Using the share of Al replaced by Ga to reach a target lattice parameter c for Al3InO6 (R3)

Here we want to know what share of Al replaced by Ga brings the lattice parameter c of Al3InO6 (R3) to 13.474 Å, within a tolerance of 0.020 Å. Each step is a calculation with MACE-MPA-0 using MACE. Keep in mind that runs can only be done at the following settings: 0, 33.3, 66.7 and 100 %.

The first calculation, at 100 %, gives 13.866 Å. At this point the search has one direction open: the first run used an end setting and its value was too high. So 66.7 % is next, and it gives 13.777 Å. Since the last step helped but did not go far enough, we continue to 33.3 %, which yields 13.561 Å. That moved toward the target but fell short. The next run is at 0 %, further along, and gives 13.467 Å. Here the result matches the target of 13.474 Å within the tolerance, and the search ends. By interpolating between the runs, we estimate that exactly 13.474 Å is reached at about 2.5 %.